The question is at which pressure the lattice parameter a of AlIr (CsCl type) reaches 2.954 Å, to within 0.002 Å. Calculations with VASP 6.6.1 at the PBEsol level are used to answer it. Calculations are, however, available only at 0, 2.5, 5 and 10 GPa, so the answer must be drawn from these settings alone.

The calculation at 0 GPa returns 2.991 Å. 5 GPa is the setting taken next. The reasoning is straightforward: the value is at present too high, and pressure usually shortens the lattice parameters. At 5 GPa the calculation gives 2.971 Å.

Drawing a straight line through the two most recent results, one expects the target at roughly 9.2 GPa. At 10 GPa, the nearest available setting, the value is 2.954 Å. This agrees with the target of 2.954 Å to within the tolerance, and the search ends after three runs.